The pressure at which SiGeC (Ima2) reaches a desired lattice parameter a

To find where the lattice parameter a of SiGeC (Ima2) comes to 2.5808 Å, within 0.0010 Å, we vary the pressure and calculate each setting with PET-OMAD-S in UPET. Each candidate setting must come from this list: 0, 3, 6 and 9 GPa.

The search opens at 0 GPa with a result of 2.5905 Å. The current value is too high. It is known that pressure usually shortens the lattice parameters, so the search shifts to 6 GPa and finds 2.5705 Å.

Drawing a straight line through the two latest points puts the target near 2.9 GPa. At 3 GPa, the nearest setting we can use, the value is 2.5803 Å. The value falls inside the tolerance around the target, which ends the search after three runs.

The table that follows brings the runs together in the order in which we performed them.

\begin{tabular}{lr}
\hline
pressure (GPa) & a (Å) \\
\hline
0 & 2.5905 \\
6 & 2.5705 \\
3 & 2.5803 \\
\hline
\end{tabular}